In2O3 (Pbcn): adjusting share of In replaced by Al to reach a required formation energy

Problem: determine the share of In replaced by Al that gives In2O3 (Pbcn) a formation energy of −2.56 eV/atom ± 0.06 eV/atom. Method: PBE, as run in VASP. The admissible settings are 0, 37.5, 62.5, 75 and 100 %, and no values between them are computed.

A first calculation at 62.5 % gives −2.38 eV/atom.

The result exceeds the target, but from one run alone the direction of change is unknown. A second run at 0 % gives −1.54 eV/atom.

A straight line through the last two runs reaches the target at about 76 %. The nearest available setting is 75 %, which gives −2.54 eV/atom.

This is within the tolerance, so the search ends.